For MgCdCl4 (single layer), we look for the biaxial strain in its plane at which the minimum direct gap equals 5.70 eV within a tolerance of 0.01 eV. The answer is found by running HSE06@PBE calculations in GPAW at several settings. Structural relaxation was done in a separate, earlier step with PBEsol, and the values here were computed on the resulting structures. Calculations in this data set can be run only at -0.75, 0, +0.75 and +1.5 %, and no intermediate settings are available.

The first run, at +0.75 %, gives 5.74 eV. The value is above the target. Since one run alone does not tell in which direction to go, a second one follows at −0.75 %, giving 5.79 eV. A linear estimate from the last two runs places the target near +1.95 %, so the next run is made at the nearest available setting, +1.5 %. It yields 5.70 eV. This meets the target of 5.70 eV within the tolerance, and the search stopped after three runs in total.